# Finding the biaxial strain in the (100) plane that gives ZrNb2MoN4 (Cm) a target mean nearest-neighbour distance

At which biaxial strain in the (100) plane does the mean nearest-neighbour distance of ZrNb2MoN4 (Cm) reach 2.215 Å, within 0.001 Å? I answer this with r2SCAN calculations in VASP. The available settings are 0, +1, +2 and +3 %, and I have no runs between them.

The first run, at 0 %, gives 2.209 Å. The last result was too low. Since stretching a crystal usually moves its atoms apart, the target lies toward +2 %, and that run gave 2.223 Å. From a straight line through the last two points, the target should lie at about +0.9 %. The closest setting I can use is +1 %, and it gives 2.215 Å. It meets the target of 2.215 Å within the tolerance, so I made no further runs.